For Tl3PBr6 (Fm-3m), the pressure is sought at which the minimum direct gap comes to 0.873 eV, with a tolerance of 0.030 eV. Each run is a GLLB-SC calculation in GPAW. The structures were taken from an earlier relaxation with PBE. Calculations are available only at 0, 0.5, 1 and 1.5 GPa.

Beginning at 0 GPa, the calculation returns 1.297 eV. A value that is too high at the extreme setting of the range leaves only one direction open. The search continued with 0.5 GPa and obtained 1.079 eV. From a linear estimate through the last two points, the target lies at about 0.97 GPa. The next run therefore uses 1 GPa and gives 0.885 eV. The result is close enough to 0.873 eV to lie within the tolerance, so the search stops here.